Target: a band gap of 1.87 eV, within 0.01 eV, for SrSe (rock salt). Setting varied: shear strain between [001] and [110]. Method: PBEsol in Quantum ESPRESSO. The accessible settings are limited to 0, +2.25, +4.5 and +6.75 %.

The first run, at +4.5 %, gives 1.93 eV.

Above the target, and with one run the way to go is unclear. The run at +6.75 % gives 1.87 eV. The result lies close enough to 1.87 eV, within the tolerance, and the search is complete.